### Picking one crystal from films that contain zinc by its ionisation energy

Using HSE06@PBE in GPAW 26.7.0, candidates from 12 films that contain zinc are calculated in turn to find an ionisation energy of 9.19 eV, within 0.09 eV. Relaxation was done separately, with PBEsol, ahead of these calculations.

Band gap of each candidate, from earlier calculations:

```
candidate,crystal structure,film,band gap (eV)
NaZnF3(001),Pnma,5.4 Å,6.3
Ta2ZnO6(001),C2,5.8 Å,5.5
MgZn2CdS4(11-20),P3m1,9.8 Å,3.4
MgZnHgS3(11-20),P3m1,4.0 Å,3.9
MgZnO2(11-20),–,"8 Å, Zn at the surface",3.7
Zn5Si5C5S3O2(11-20),–,"8 Å, O at the surface",1.4
ZnCdO2(100),Pmn2_1,8.5 Å,2.2
Zn3SeS2(010),Imm2,11.6 Å,3.1
ZnSiS3(010),Cc,11.1 Å,2.8
ZnCl2(010),Pna2_1,11.7 Å,5.2
Zn2SeS(11-20),R3m,5.8 Å,3.1
Mg5ZnO6(100),–,"13 Å, Mg at the surface",4.9
```

In films that contain zinc, band gap is a useful guide, since earlier results mostly pair a larger band gap with a higher ionisation energy.

1. A first calculation for MgZn2CdS4(11-20) gives 6.72 eV.
2. Since the value is too low, NaZnF3(001) is tried next for its larger band gap of 6.3 eV. It gives 9.14 eV.

Found after two runs: this crystal is within the tolerance of the target value.